The task was to identify, among 11 crystals that contain silicon, a crystal with a band gap of 1.835 eV ± 0.100 eV. I calculated candidates one by one using PBEsol+D3(BJ) in GPAW. I took the structures from an earlier relaxation at the r2SCAN level. The table below lists the mean atomic mass of each candidate, which was already known.

```
candidate             mean atomic mass (u)
SiO2 (P3_221)                        20.03
SiGe7 (Amm2)                         67.06
Si4Ge3Pb2C3 (Cm)                     65.06
ZnSiO3 (R-3c)                        28.29
Si2GeSnO8 (P3)                       31.29
Cd2Cu4Si2Te3Se5 (Cm)                 82.05
ZnSiCl6 (P3)                         38.27
Si3Sb4 (Fd-3m)                       81.61
Si7GeSn2C2 (Cm)                      44.22
Cu2HgSiTeSeS2 (Cm)                   78.31
Si4Ge3Sn2C3 (Cm)                     50.31
```

Earlier results for crystals that contain silicon link the two properties: a higher mean atomic mass mostly means a smaller band gap. I pick the candidate accordingly.

My first calculation was for ZnSiO3. It gave 2.514 eV. The result is above the target. Next came ZnSiCl6, with a higher mean atomic mass of 38.27 u, which gave 1.837 eV. This is the crystal the search was meant to find, and no further candidates need checking.